# A search among crystals that contain indium for a given band gap

The task is to identify, among 10 crystals that contain indium, one with a band gap of 2.094 eV within 0.080 eV. Calculations with rev-vdW-DF2 in CP2K 2026.2 are carried out for one candidate at a time. Before the present calculations, PBE had been used to relax the crystal structures.

The known values of mean atomic mass for the candidates are collected in the table below.

```
candidate	structure	mean atomic mass (u)
InPd	CsCl type	111
AlIn2BN4	Cm	40
ScAl2InN4	Pm	34
Ga2In3AsP4	R3m	68
In2Pt8As	P4/mmm	170
Ga4InAs2P3	R3m	64
Ga2InN3	R3	49
Y2InN3	Immm	56
In2Si2O7	C2/m	36
InSb	CsCl type	118
```

Among crystals that contain indium, earlier results indicate that a higher mean atomic mass mostly goes with a smaller band gap. The selection of candidates is guided accordingly.

1. The search started from Ga2InN3, for which the calculated band gap is 0.609 eV.
2. As the value is too low, the search moved to a lower mean atomic mass, taking ScAl2InN4 (34 u). The outcome was 2.085 eV.

This crystal meets the requirement, and the search is accordingly closed.